We look for the volume per atom that brings the band gap of BeTe (zinc blende) to 3.07 eV, to within 0.01 eV, with B3LYP calculations run in the unnamed code. You can run the calculation at 19.979, 21.254, 21.679, 22.104 and 22.529 Å³, but at no other setting.

Starting point: 22.529 Å³, giving 3.36 eV. The first run used an end setting of the range and its result was too high, so only settings on one side remain. The next is 21.679 Å³, which gives 3.28 eV.

The linear estimate from the last two runs is about 19.45 Å³, so the next run is at 19.979 Å³, the closest available setting: 3.07 eV. The result is close enough to 3.07 eV, and the search ends here.